# Search over biaxial strain in the (001) plane for a target volume per atom in Ni4Si3Ge (P2_1)

The following runs, performed with PBEsol in VASP, seek the biaxial strain in the (001) plane that brings the volume per atom of Ni4Si3Ge (P2_1) to 11.809 Å³, with a tolerance of 0.020 Å³. Calculations are available only at the following settings: -4.5, -3, -1.5 and 0 %.

The initial setting is 0 %, and the corresponding result is 12.145 Å³. So far the result is too high. It is known that stretching a crystal usually gives it more volume. The search therefore moves to -3 %, which yields 11.966 Å³. The straight line defined by the last two runs meets the target at approximately -5.6 %. The next run is therefore made at -4.5 %, the nearest available setting, giving 11.813 Å³. The deviation from the target is within the tolerance, and the search stops here.